Setting the band gap of ZrSiC2 (R3m) through the choice of strain along [0001] under uniaxial stress

The aim is the strain along [0001] under uniaxial stress that brings the band gap of ZrSiC2 (R3m) to 1.200 eV, within 0.006 eV. Calculations with r2SCAN in the unnamed code answer this. The accessible settings are limited to 0, +0.75, +1.5 and +2.25 %.

We start at 0 %, which gives 1.275 eV. The value from the first run, made at an extreme setting, exceeds the target. The search therefore moves to the settings on one side, starting with +0.75 %, which gives 1.245 eV. Right direction, but not far enough. The next run, at +2.25 %, gives 1.186 eV. Since the target falls between the results at +0.75 % and +2.25 %, we run at +1.5 %, which lies between them, and obtain 1.215 eV. Neither +1.5 % nor +2.25 %, which are neighbours among the available settings, gives a result within tolerance, although the target 1.200 eV lies between their results. Of the two, +2.25 % is closer, with 1.186 eV. A linear estimate places the target at about +1.89 %.